The target is an electronic permittivity of 4.160, within 0.200. There are 14 crystals that contain tellurium to choose from. Each is calculated in turn with PBEsol in VASP.

Earlier calculations report the band gap for all candidates. The values are collected in the following table.

```
candidate   structure  band gap (eV)
ZnBeTeSe         Pmm2           1.41
Li8TeS3         Pm-3m           2.36
Li2TeO4          Cmcm           2.02
ZnBeTe2        Pmc2_1           1.57
KTeCN            Pbcm           2.64
Li2GaInTe4        I-4           1.60
LaMg2Te3F       P-6m2           1.39
Li8Te3O         Pm-3m           1.42
CaZnTeSe         P3m1           1.43
Li8TeO3         Pm-3m           1.64
CaAgTeF        P4/nmm           1.34
K2Li2TeS         Imma           2.60
ZnBeTe2         P-4m2           1.61
LiAlTe2         I-42d           2.24
```

We choose candidates using a trend in earlier results for crystals that contain tellurium. In these, the electronic permittivity is mostly lower when the band gap is larger.

We start with Li2GaInTe4, which gives 7.460. This is too high, so the next candidate has a larger band gap: K2Li2TeS, with 2.60 eV. It gives 4.195. This matches the target of 4.160. The search stops with this crystal.